Our aim was to locate the pressure at which PtRu (WC type) has a lattice parameter a of 2.714 Å, allowing a deviation of 0.001 Å, and we did this through a series of AM05 calculations in VASP 6.6.1. Only the settings 0, 2, 4, 6 and 8 GPa were available for runs, and no values between them have been computed.

Our starting point was 0 GPa, where the calculation gave 2.733 Å. The value obtained so far was too high, and since pressure usually shortens the lattice parameters, the search moved to 2 GPa, which gave 2.727 Å. The last two runs, joined by a straight line, point to about 6.3 GPa. At 6 GPa, the nearest setting we could use, the calculation gave 2.716 Å. That step was in the right direction but fell short, and going on to 8 GPa gave 2.710 Å. With the neighbouring settings 6 GPa and 8 GPa bracketing the target of 2.714 Å but neither result within the tolerance, the search concluded without success. Of the two, 6 GPa came nearest, at 2.716 Å. Linear interpolation between them gives an estimate of about 6.7 GPa.

To close this part of the report, the table below sets out each run in the order in which it was made.

| pressure (GPa) | a (Å) |
|---|---|
| 0 | 2.733 |
| 2 | 2.727 |
| 6 | 2.716 |
| 8 | 2.710 |